Using PBEsol in VASP 6.6.1, runs at several settings of the biaxial strain in the (010) plane are made until the density of Al2GaInO6 (Cm) lies within 0.01 g/cm³ of 5.21 g/cm³. Calculations are available only at -3, -2, -1 and 0 %.

A first calculation at 0 % gives 5.07 g/cm³. The value so far is too low. Since stretching a crystal usually lowers its density, the next setting is −1 %, which gives 5.14 g/cm³. The last two runs, joined by a straight line, point to about −2.0 %. At −2 %, the nearest available setting, the result is 5.21 g/cm³. With this result inside the tolerance, the search is complete after three runs.